This entry tracks a search over share of O replaced by P for ZrHfTi2O8 (Cmm2). The target is a lattice parameter a of 6.695 Å within 0.010 Å, and each run uses SevenNet-0+D3(BJ) in SevenNet. Available settings for the runs: 0, 3.12, 6.25 and 12.5 %, and no others.

Run 1, at 6.25 %, comes out at 6.596 Å.

Below target so far. To find out which way to go, the next run is at 12.5 % and gives 6.483 Å.

Drawing a straight line through the two latest results puts the target at about 0.8 %, so 0 % is used as the nearest available setting. Result: 6.697 Å.

That is within tolerance, so the search stops here.